For GaSe (R3m), which strain along [1-100] under uniaxial stress gives a minimum direct gap of 1.268 eV, within 0.010 eV? Each run is an r2SCAN+D3(BJ) calculation in VASP 6.6.1. The calculations can be done at 0, +0.8, +1.6 and +2.4 % and at no other setting.

Start at 0 %. Result: 1.437 eV.

The first run used a setting at one end of the range. Its result was too high. Only settings on one side remain. The next run uses +1.6 % and gives 1.273 eV. That meets the tolerance, and the search stops after two runs.